The density of GaInO3 (R3c) as a function of biaxial strain in the (0001) plane

The question taken up next concerns GaInO3 (R3c): which biaxial strain in the (0001) plane gives it a density of 6.989 g/cm³, to within 0.010 g/cm³? It is settled by calculations with CHGNet 0.3.0+D3(BJ) in the chgnet package. Calculations are available at -1.5, 0, +1.5 and +3 % and at no other settings.

We begin at 0 %, where the calculation yields 6.902 g/cm³. With the current result too low, the next step follows from the fact that stretching a crystal usually lowers its density. That step is -1.5 %, and its value is 6.986 g/cm³. That is close enough to the target of 6.989 g/cm³, so no further run is needed.